**Screening crystals that contain tantalum by formation energy**

Using PBEsol in Quantum ESPRESSO, I calculated the formation energy for one candidate at a time, to find which of 14 crystals that contain tantalum reaches -0.375 eV/atom within 0.080 eV/atom.

From earlier calculations, the mean nearest-neighbour distance of every candidate is already known. The values are as follows.

| candidate | structure | mean nearest-neighbour distance (Å) |
|---|---|---|
| TaVCN | Pmm2 | 2.1284 |
| Li2TaSbO6 | R3 | 1.9665 |
| TaNb3N4 | P-6m2 | 2.2065 |
| TiTaGe2 | Pmmm | 2.7540 |
| Ta2NbVC2N2 | P3m1 | 2.1808 |
| HfTa2MoC4 | R3m | 2.2141 |
| TaNbAg2O6 | Amm2 | 1.9538 |
| Ca2TaGaO6 | I4/m | 2.0567 |
| Ta2NbVSe8 | Pmmm | 2.4995 |
| Hf2Ta3V2C7 | R3m | 2.1816 |
| Ti2Ta2Si3Ge | Pmm2 | 2.5734 |
| TaAlPt | half-Heusler | 2.6023 |
| TiTaAl2 | Pmmm | 2.7885 |
| ZrTi2TaN4 | P4mm | 2.1023 |

In earlier results for crystals that contain tantalum, the mean nearest-neighbour distances and formation energies mostly rise together, a larger mean nearest-neighbour distance going with a higher formation energy. I used this when choosing among the candidates. The first calculation, for Ca2TaGaO6, gave -2.845 eV/atom. Since this falls short of the target, I turned to a crystal with a larger mean nearest-neighbour distance, namely TiTaAl2 (2.7885 Å), and obtained -0.329 eV/atom. That result identifies the crystal I was looking for, and no further candidates were examined.